The question is at which strain along [001] under uniaxial stress the density of Nb6SiC2N3 (Amm2) reaches 7.41 g/cm³, within 0.01 g/cm³. Calculations with r2SCAN in VASP 6.6.1 answer it. Runs are available only at -0.8, 0, +0.8 and +1.6 %.

At 0 %, the first run gives 7.44 g/cm³. So far the result is too high. Because stretching a crystal usually lowers its density, the search moved to +1.6 %. That run gave 7.38 g/cm³. A straight line through the last two results meets the target near +0.80 %. The run at +0.8 % gives 7.41 g/cm³. This value lies close enough to the target of 7.41 g/cm³. The search is complete.

Each run described above appears in the table below. The order is the order of computation.

| strain (%) | density (g/cm³) |
|---|---|
| 0 | 7.44 |
| 1.6 | 7.38 |
| 0.8 | 7.41 |